Here the question is which of 12 crystals that contain scandium reaches a formation energy of −0.426 eV/atom, give or take 0.040 eV/atom. The formation energy is computed for one candidate at a time, with PET-OMat-S+D3(BJ) in UPET 0.3.1. For all candidates, the mean atomic mass is known in advance:

```
candidate             mean atomic mass (u)
ScAgSe2 (P2_12_12_1)                  77.7
Sc2GaN3 (Immm)                        33.6
Sc2InN3 (P-3m1)                       41.1
YSc5GaN7 (Cm)                         34.4
YSc6InN8 (C2/m)                       36.6
ScGaN2 (R3m)                          35.7
Sc2AlInN4 (P4/mmm)                    36.0
ScAlIn4N6 (Pm)                        51.3
Y3Sc4N7 (C2/m)                        38.9
Y2Sc3N5 (R-3m)                        38.3
Y2Sc3In2N7 (R3m)                      45.7
ScInN2 (R3m)                          46.9
```

We can use a trend from earlier results for crystals that contain scandium: those with a higher mean atomic mass mostly show a higher formation energy. The first candidate is Sc2InN3, and its formation energy comes out as −1.358 eV/atom. Since the result is below the target, the next candidate should have a higher mean atomic mass. We choose ScAlIn4N6 (51.3 u), which gives −0.410 eV/atom. With this result inside the tolerance, the search stops here, after two runs.